## Search among crystals of space group I-4 that contain nitrogen for a given lattice parameter a

Among 12 crystals of space group I-4 that contain nitrogen, the search is for one with a lattice parameter a of 7.013 Å within 0.100 Å, using PBE calculations in CP2K, one candidate at a time. The following table gives the mean atomic mass of each candidate, which is already known.

\begin{tabular}{lr}
\hline
candidate & mean atomic mass (u) \\
\hline
HfSi4GeN8 & 33.97 \\
Ge5SnN8 & 42.42 \\
SiGe2PbN4 & 54.57 \\
SiGe5N8 & 35.95 \\
Mg2SiSnN4 & 31.43 \\
ZrSiGe2N4 & 40.07 \\
ZnSi2GeN4 & 31.28 \\
TiSiGe2N4 & 34.66 \\
HfGe5N8 & 46.69 \\
Hf5SiN8 & 73.76 \\
SiGe2SnN4 & 43.51 \\
Hf5GeN8 & 76.94 \\
\hline
\end{tabular}

The choice draws on earlier results for crystals of space group I-4 that contain nitrogen: those with a higher mean atomic mass mostly show a larger lattice parameter a.

A first calculation, for SiGe5N8, yields a lattice parameter a of 6.852 Å. Since the result is below the target, the next candidate has a higher mean atomic mass. The choice is ZrSiGe2N4 (40.07 u), which gives 5.092 Å. The result for ZrSiGe2N4 moved away from the target, against the rule of thumb, so the mean atomic mass is not all that counts. The search continues. With the result too low, Hf5SiN8 is chosen for its higher mean atomic mass of 73.76 u. It yields 7.406 Å. Since the result is above the target, the next candidate has a lower mean atomic mass. The choice is HfGe5N8 (46.69 u), which gives 7.047 Å. This crystal is the one the search was looking for, found after four runs.